In this example we wanted to know at which biaxial strain in the (10-10) plane the in-plane stress of CdCO3 (R-3c) reached -1.93 GPa, within 0.20 GPa. We answered this with PBE calculations in VASP. We could only run calculations at -1.5, -0.75, +0.75 and +1.5 %, so we limited the search to these settings.

As a starting point we chose +0.75 %. The result was 0.89 GPa. At this point the value was too high. We knew that more stretching needs more tensile stress, so we chose -0.75 % as the next setting, on the side that this pointed to. It gave -0.92 GPa. Using a linear estimate from the last two runs, we expected the target at about -1.59 %. The run at -1.5 %, the nearest available setting, gave -1.88 GPa. That result fell within the tolerance of the target, and we ended the search after three runs.